At which biaxial strain in the (001) plane does the minimum direct gap of BaSn2PbO6 (I-42m) come to 1.82 eV, within 0.04 eV? We answer this with PBE calculations in Quantum ESPRESSO. We can only run the calculation at -3, -1.5, 0, +1.5 and +3 %.

The starting point is 0 %, with a result of 1.33 eV. The result is too low, and with just one run the direction is unclear. We therefore try -1.5 %, which gives 1.57 eV. A linear estimate based on the last two runs gives about -3.1 %. The closest available choice is -3 %, which yields 1.82 eV. That is within the tolerance, so the search stops here.